## Which of the crystals that contain sulfur has the band gap we want

So we have 12 crystals that contain sulfur to pick from. Target band gap: 0.337 eV, tolerance 0.080 eV. Calculations are SCAN+rVV10 in VASP, one crystal at a time. First, the mean nearest-neighbour distance of each candidate. These come from earlier calculations.

```
candidate	mean nearest-neighbour distance (Å)
MgGaInS4 (R3m)	2.425
GeS (P3m1)	2.415
CdPbS2 (C2/m)	2.709
Ga2S3 (Cc)	2.242
HgSnS2 (P3m1)	2.815
ZnCd2SeS2 (Imm2)	2.409
AsS (zinc blende)	2.540
AlAgS2 (R-3m)	2.353
Bi4Te4SeS (P2/m)	3.036
PdSnS (Pca2_1)	2.496
AsS (wurtzite)	2.276
Al3CuP2S2 (P-4m2)	2.312
```

For crystals that contain sulfur, a larger mean nearest-neighbour distance mostly goes with a smaller band gap. That is what earlier results show. So it guides our choice.

For MgGaInS4, the band gap is 1.234 eV. That's our starting point.

Too high. So next we want a larger mean nearest-neighbour distance. That's CdPbS2, at 2.709 Å. It gives 0.880 eV.

Above target. Next is HgSnS2, whose mean nearest-neighbour distance is larger, at 2.815 Å. We get 0.492 eV.

The value is too high, so we move to a larger mean nearest-neighbour distance. We take Bi4Te4SeS (3.036 Å) and get 0.273 eV.

Good. This is the crystal we wanted.